## Finding the right strain along [100] under uniaxial stress for the volume per atom of YSc3AlInN6 (Pmm2)

Which strain along [100] under uniaxial stress puts the volume per atom of YSc3AlInN6 (Pmm2) at 11.71 Å³, allowing 0.01 Å³ either way? Runs with PBEsol in VASP provide the answer. Runs were possible at a fixed set of values, namely -1.6, -0.8, 0, +0.8 and +1.6 %.

A first run at 0 % returns 11.60 Å³.
The value stands too low at this point. Because stretching a crystal usually gives it more volume, the right move is clear. The search goes to +1.6 %. There it finds 11.71 Å³.
That counts as a match for 11.71 Å³. The search stops after two runs.